Finding the biaxial strain in the (001) plane that gives Hf2Al3Cu (Cm) a chosen volume per atom

For Hf2Al3Cu (Cm), we search for the biaxial strain in the (001) plane that brings the volume per atom to 16.71 Å³, allowing a deviation of 0.03 Å³. All runs use PET-MAD-S 1.6 in UPET. Only the following settings are available for runs: -3, -2, -1 and 0 %.

The first run, at −2 %, gives 16.26 Å³. Because stretching a crystal usually gives it more volume, a result that is too low points toward −1 %. Running at −1 %, we obtain 16.47 Å³. A straight line through the last two runs reaches the target at about +0.1 %. The nearest available setting is 0 %, which gives 16.69 Å³. That is within the tolerance, and the search is complete.